We look for a maximum gap near the Fermi level of 2.241 eV, within 0.080 eV, among 14 mercury-doped crystals. Each candidate is calculated separately. The method is PBE, the unnamed program. Earlier calculations give the change in volume per atom of each candidate. The table below lists them.

| candidate | crystal structure | defect | change in volume (%) |
|---|---|---|---|
| AlGaIn2P4 | P3m1 | Hg-doped, cell of 32 atoms | 1.2 |
| Al2GaInO6 | Cm | Hg-doped, cell of 30 atoms | 5.3 |
| ZnF2 | rutile | Hg-doped, cell of 48 atoms | 2.5 |
| ScAl2In3N6 | P31m | Hg-doped, cell of 36 atoms | 0.4 |
| InBO3 | R-3c | Hg-doped, cell of 40 atoms | 4.6 |
| Al3InO6 | R3 | Hg-doped, cell of 40 atoms | 2.9 |
| GaAlAs2 | R3m | Hg-doped, cell of 28 atoms | 1.5 |
| Al2Os | I4/mmm | Hg-doped, −1.6% biaxial strain in the (001) plane, cell of 48 atoms | 0.9 |
| Cd2AgCCl | P4mm | Hg-doped, cell of 30 atoms | 0.8 |
| AlGa2N3 | P6_3mc | Hg-doped, cell of 36 atoms | 2.3 |
| ScAlIn2N4 | P-42m | Hg-doped, cell of 32 atoms | 3.1 |
| Al2In5AsP6 | Imm2 | Hg-doped, cell of 28 atoms | 1.5 |
| CdS | I-4m2 | Hg-doped, +2% biaxial strain in the (001) plane, cell of 32 atoms | 0.2 |
| Li2ZrTeO6 | R3 | Hg-doped, cell of 40 atoms | 4.3 |

Earlier results hold a useful hint for mercury-doped crystals. Those with a larger change in volume per atom tend to have a larger maximum gap near the Fermi level. So the change in volume per atom guides the search.

First we calculate Hg-doped Al2In5AsP6. Its maximum gap near the Fermi level is 0.637 eV. The result is too low. A crystal with a larger change in volume per atom should help. We choose Hg-doped Li2ZrTeO6, at 4.3 %, and get 2.334 eV. The value is above the target. Next comes Hg-doped ScAlIn2N4, whose change in volume per atom is smaller at 3.1 %. The result is 0.817 eV. No crystal was found. The wanted change in volume per atom lies between 3.1 % and 4.3 %, judging by the results and the rule that guided the search. The untried candidates all fall outside this range. The closest was Hg-doped Li2ZrTeO6, with 2.334 eV.